### Search among crystals that contain zinc for a set minimum direct gap

Among 14 crystals that contain zinc, we look for a minimum direct gap of 6.205 eV within 0.100 eV, calculating one candidate after another with HSE06 in VASP. We start from the mean atomic mass of each candidate, already available and shown below.

```json
[
  {"candidate": "MgZn3Se4 (Cm)", "mean atomic mass (u)": 67.0},
  {"candidate": "ZnSnP2 (I-42d)", "mean atomic mass (u)": 61.5},
  {"candidate": "ZnCuAgSiS4 (I-4)", "mean atomic mass (u)": 49.1},
  {"candidate": "ZnAlNO (Pca2_1)", "mean atomic mass (u)": 30.6},
  {"candidate": "MgZn2O3 (P-3m1)", "mean atomic mass (u)": 33.8},
  {"candidate": "Zn3P2 (P4_2/nmc)", "mean atomic mass (u)": 51.6},
  {"candidate": "ZnSiO3 (R-3)", "mean atomic mass (u)": 28.3},
  {"candidate": "TaZn2N3 (Cmc2_1)", "mean atomic mass (u)": 59.0},
  {"candidate": "Zn4BeTe2Se3 (Imm2)", "mean atomic mass (u)": 76.3},
  {"candidate": "Zn2GaNO2 (Cmc2_1)", "mean atomic mass (u)": 41.1},
  {"candidate": "ZnBeTe2 (Pmc2_1)", "mean atomic mass (u)": 82.4},
  {"candidate": "Mg4ZnCdO6 (P-3m1)", "mean atomic mass (u)": 30.9},
  {"candidate": "ZnIn4As4S (R3m)", "mean atomic mass (u)": 85.6},
  {"candidate": "ZnCd4Te4Se (R3m)", "mean atomic mass (u)": 110.4}
]
```

In earlier results for crystals that contain zinc, the mean atomic mass and the minimum direct gap mostly moved in opposite directions, with a higher mean atomic mass matching a smaller minimum direct gap. This informs which candidate comes next.

First, MgZn2O3: the result is 3.662 eV. This is too low, so the next candidate has a lower mean atomic mass: ZnSiO3, with 28.3 u. It gives 6.154 eV. This is within the tolerance, so this crystal is the one sought.